Screening single layers for one particular in-plane Young's modulus

Here are 13 single layers. We want one whose in-plane Young's modulus comes to 53.8 N/m, within 4.0 N/m. Candidates are calculated one after another with PET-MAD-S 1.6+D3(BJ) in UPET 0.3.1. Earlier calculations already give the mean nearest-neighbour distance of each candidate. The table below lists them.

```
candidate	mean nearest-neighbour distance (Å)
ZrSn2S6	2.5738
LuTlAsCl	2.8103
Sb2Se2O	2.5017
WMoS4	2.4040
AlN	1.7929
GeSeS	2.4671
LaClO	2.6275
WMoSe4	2.5227
WMoTe4	2.7177
Sn4SeS7	2.5792
ZrHfSnS6	2.5562
BN	1.4437
BP	1.8402
```

In earlier results for single layers, those with a larger mean nearest-neighbour distance mostly had a lower in-plane Young's modulus. This rule shapes which candidate comes next.

The first candidate is Sb2Se2O. Its in-plane Young's modulus comes out at 164.3 N/m. That is too high, so the next candidate should have a larger mean nearest-neighbour distance. The choice is LuTlAsCl, whose mean nearest-neighbour distance is 2.8103 Å. It gives 51.6 N/m. It lies within the tolerance, so this is the crystal that was sought. The search took two runs.